A search of crystals that contain indium for a specified band gap

We sought, among 9 crystals that contain indium, a crystal with a band gap of 1.4 eV to within 0.1 eV. Candidates were calculated one after another with PBE using Quantum ESPRESSO 7.5.

As a starting point, the table below lists the formation energy of each candidate as obtained in earlier calculations.

```
candidate     structure  formation energy (eV/atom)
In2AsP              R3m                      -0.235
LiIn2Cu3       P6_3/mmc                       0.064
Lu2AlGaIn2N6         Pm                      -0.644
ScInN2             C2/c                      -0.764
ScInN2             Pmmn                      -0.774
MgIn2S4          spinel                      -0.825
Y2Sc2InN5           R3m                      -1.353
Sc2Al2InN5         R-3m                      -1.096
GaIn6As6P          Imm2                      -0.244
```

For crystals that contain indium, earlier results indicate that the band gap is mostly smaller where the formation energy is higher. The search made use of this relation.

For MgIn2S4, the first candidate, the calculation yields 1.8 eV.

Since the result is too high, ScInN2 (C2/c), whose formation energy is higher at -0.764 eV/atom, was calculated next, giving 1.6 eV.

The value lies above the target. The next candidate, GaIn6As6P, has a higher formation energy of -0.244 eV/atom and gives 0.0 eV.

Linear estimation from the two most recent results points to a formation energy of about -0.699 eV/atom. Among the remaining crystals, Lu2AlGaIn2N6, with -0.644 eV/atom, is closest and gave 1.4 eV.

This crystal thus satisfies the target of 1.4 eV within the tolerance and is the one sought.